### Finding the pressure that gives AlB3N4 (P-6m2) a target volume per atom

At which pressure does the volume per atom of AlB3N4 (P-6m2) come to 10.18 Å³, within 0.02 Å³? We answer this with calculations using PBE+D3(BJ) in GPAW. Runs are possible only at 0, 0.5, 1 and 1.5 GPa, and the search therefore stays within this set.

At 0 GPa, the first calculation yields 10.66 Å³. So far the value is too high. We know that pressure lowers the volume per atom. The next run therefore uses 0.5 GPa and returns 10.48 Å³. A straight line through the last two runs reaches the target at about 1.33 GPa. The nearest available setting is 1.5 GPa, and it gives 10.18 Å³. This is close enough to the target of 10.18 Å³, and the protocol ends after three runs.